**Searching crystals of space group P-3m1 for a chosen maximum zone-centre phonon frequency without LO shift**

This search goes through 13 crystals of space group P-3m1 to find a maximum zone-centre phonon frequency without LO shift of 226.6 cm⁻¹, within 20.0 cm⁻¹. One candidate is calculated at a time, using SevenNet-0 in SevenNet.

Known values of the volume per atom, from earlier calculations, are listed for each candidate below.

| candidate | volume per atom (Å³) |
|---|---|
| Y2S3 | 23.5 |
| Nb4BP2C | 14.2 |
| CrMoC2 | 9.7 |
| ZrHfN2 | 12.0 |
| Hf3SnPb2O9 | 14.4 |
| Ti3CN2 | 9.8 |
| Co3Cu2 | 12.7 |
| Ba3V2CdO9 | 14.0 |
| NiRu2 | 13.0 |
| Ca2PbCl6 | 26.9 |
| Cu3Pt2 | 15.5 |
| Al6CoNi2 | 14.9 |
| Na2GaCoO4 | 10.6 |

Previous results for crystals of space group P-3m1 suggest a link: a larger volume per atom mostly comes with a lower maximum zone-centre phonon frequency without LO shift. The choice of candidates follows this.

The search starts with Co3Cu2, which gives 274.9 cm⁻¹. Too high. The search moves to a larger volume per atom and takes Ba3V2CdO9 (14.0 Å³). Its result is 760.7 cm⁻¹. Contrary to the rule of thumb, Ba3V2CdO9 takes the value away from the target. So the volume per atom does not settle everything. The search proceeds. Since the value is too high, Ca2PbCl6 is chosen next for its larger volume per atom, 26.9 Å³. It gives 221.0 cm⁻¹. The result meets the target value 226.6 cm⁻¹. This crystal is the one sought, found after three runs.